Task: find the biaxial strain in the (001) plane at which the mean nearest-neighbour distance of Se (Pmma) reaches 2.6208 Å, within 0.0009 Å. Calculations use r2SCAN+D3(BJ) in VASP 6.6.1. We can run at -3, -1.5, 0, +1.5 and +3 % and at no other setting.

The first run is at 0 %. It gives 2.6155 Å. The value so far is too low. Since stretching a crystal usually moves its atoms apart, the next setting is +3 %. It gives 2.6239 Å. A straight line through the last two runs reaches the target at about +1.9 %. The nearest available setting is +1.5 %. It gives 2.6208 Å. The target was 2.6208 Å. This result is within the tolerance, so the search stops.